**Determination of the pressure at which Na2Se (antifluorite) attains a target lattice parameter a**

The question addressed was at which pressure the lattice parameter a of Na2Se (antifluorite) attains 6.50 Å, within 0.01 Å. It was answered by LDA calculations performed with VASP. Only the settings 0, 0.5, 1 and 2 GPa can be used for the runs.

The search was started at 0 GPa. The result was 6.64 Å. So far the result is too high. It is known that pressure usually shortens the lattice parameters. Accordingly, 0.5 GPa is chosen as the next setting, and 6.60 Å is obtained.

A linear estimate from the two most recent runs gives about 1.75 GPa. Since 2 GPa is the nearest available setting, it was used. The result was 6.51 Å. The tolerance is met, and the search is concluded with three runs in total.

All runs described above are listed in the table below in the order in which they were performed.

```
pressure (GPa)	a (Å)
0	6.64
0.5	6.60
2	6.51
```